We want the biaxial strain in the (11-20) plane that brings the band gap of AlN (wurtzite) to 4.153 eV, with a tolerance of 0.009 eV. To find it, we run calculations with PBE in VASP at several settings. For this exercise, a calculation can be done at -4.5, -3, -1.5 and 0 %, but not in between or beyond these values.

We start at 0 %. The result is 4.056 eV. We began at one end of the range and got a value below the target. The search can only continue in one direction now. Trying -3 % gives 4.220 eV. Drawing a straight line through the last two points, we expect the target near -1.8 %. We run the closest setting, -1.5 %, and get 4.159 eV. This is within the tolerance, so the search ends here.

To keep track of the steps, the following table gives each run in turn, starting with the first.

| strain (%) | band gap (eV) |
|---|---|
| 0 | 4.056 |
| -3 | 4.220 |
| -1.5 | 4.159 |